At which share of Ge replaced by Si does MgGeN2 (P3m1) have a density of 3.510 g/cm³? A deviation of up to 0.060 g/cm³ is accepted. The search uses PET-OMAD-S calculations run in UPET. The set of accessible settings is limited to 0, 33.3, 66.7 and 100 %.

The first setting is 100 %. It yields 3.065 g/cm³. Run 1 used the outermost setting. The value was below the target. Settings past this end do not exist. The search therefore continues inward with 33.3 %. This run gives 3.939 g/cm³.

A straight line through the last two runs reaches the target at about 66 %. The nearest available setting is 66.7 %. It gives 3.518 g/cm³. This value is within the tolerance around the target of 3.510 g/cm³. The search is complete after three runs.